Linear thermal expansion coefficient at 300 K across crystals of space group P4/mmm: search for a target value

This search looks for a crystal with a linear thermal expansion coefficient at 300 K of 12.9 ×10⁻⁶/K, within 1.0 ×10⁻⁶/K, among 14 crystals of space group P4/mmm. Each candidate in turn gets a PBEsol calculation in VASP. For each candidate, earlier calculations supply the Debye temperature, shown in the table that follows.

```
candidate  elastic Debye temperature (K)
ZrHfN2                               576
K2PtBr4                              132
ZrAl                                 418
Ti2CuRu                              406
Hg2Pt                                174
PdRu                                 444
TaRh                                 335
SrCaS2                               386
Ba2SeS                               231
Rb2IBr                               122
PtWMo2                               389
LaScP2                               393
HfTiN2                               641
CsRbBr2                              123
```

The search draws on earlier results for crystals of space group P4/mmm, which show that a higher Debye temperature mostly comes with a smaller linear thermal expansion coefficient at 300 K. We start with SrCaS2, which gives 14.0 ×10⁻⁶/K. The result lies above the target. We move to a higher Debye temperature and take LaScP2 (393 K), which yields 13.1 ×10⁻⁶/K. This meets the target of 12.9 ×10⁻⁶/K, and the search stops after two runs.